The surface energy of 9 films that contain strontium is calculated one by one with PET-OMAD-S+D3(BJ) in UPET until one comes to 1.003 J/m² within 0.030 J/m². Earlier calculations provide the mean nearest-neighbour distance for all candidates, as shown here.

```
candidate        crystal structure    film  mean nearest-neighbour distance (Å)
Sr2MgWO6(100)                 I4/m   5.6 Å                               1.9490
SrSnS3(010)                   Pnma   7.7 Å                               2.5112
Sr2HfTiO6(100)                I4/m   8.4 Å                               2.0297
Sr2MgB2S6(100)                C2/m  14.5 Å                               2.0782
Sr2Ca2SiGe(100)             Pmn2_1   7.4 Å                               2.9267
SrCaTi2O6(100)               I-42m   8.1 Å                               1.9727
SrSnO3(001)                   Pnma   5.8 Å                               2.0683
SrIn2P2(11-20)            P6_3/mmc   8.2 Å                               2.5923
SrNiO3(10-10)               P6_3mc   4.6 Å                               1.9821
```

In earlier results for films that contain strontium, those whose mean nearest-neighbour distance is larger mostly have a lower surface energy. The selection follows this rule, restricted to films that contain strontium. The first candidate is Sr2HfTiO6(100), with a surface energy of 1.633 J/m². This is too high, so a crystal with a larger mean nearest-neighbour distance is next: SrIn2P2(11-20), with 2.5923 Å. It gives 1.105 J/m². The result exceeds the target. Next is Sr2Ca2SiGe(100), whose mean nearest-neighbour distance is larger at 2.9267 Å, and it gives 1.019 J/m². This matches the target of 1.003 J/m² within the tolerance, so the crystal is the one looked for.